Question: which of 9 crystals that contain tantalum has a Young's modulus of 210 GPa, within 10 GPa? The Young's modulus is calculated for one candidate at a time with PET-OMat-S in UPET 0.3.1.

The table below lists the formation energy of each candidate, taken from earlier calculations.

<table>
<tr><th>candidate</th><th>structure</th><th>formation energy (eV/atom)</th></tr>
<tr><td>TaMoSi3Ge</td><td>P4mm</td><td>-0.3483</td></tr>
<tr><td>TaGeC2</td><td>P3m1</td><td>0.2262</td></tr>
<tr><td>TaNbGa2N4</td><td>P-6m2</td><td>-0.5448</td></tr>
<tr><td>Ti2Ta</td><td>cubic Laves</td><td>0.1924</td></tr>
<tr><td>TiTa2AlCo8</td><td>P3m1</td><td>-0.2722</td></tr>
<tr><td>TaW2Si6</td><td>C2/m</td><td>-0.3542</td></tr>
<tr><td>ZrTaIr2Si2</td><td>Pmn2_1</td><td>-0.9648</td></tr>
<tr><td>TaGaCd2As4</td><td>Pmm2</td><td>-0.0407</td></tr>
<tr><td>TaP</td><td>rock salt</td><td>-0.4069</td></tr>
</table>

Within crystals that contain tantalum, the formation energy and the Young's modulus have tended to move in opposite directions: those with a higher formation energy mostly have a lower Young's modulus. This informs the choice.

Run 1: TaGaCd2As4, with 38 GPa.

With the result too low, the search moves to TaNbGa2N4, whose formation energy is -0.5448 eV/atom, a lower value. It yields 417 GPa.

On a linear estimate, the target corresponds to a formation energy of about -0.2695 eV/atom. Running TiTa2AlCo8, the closest remaining candidate at -0.2722 eV/atom, gives 214 GPa.

Target of 210 GPa met. This crystal is the one the search was after.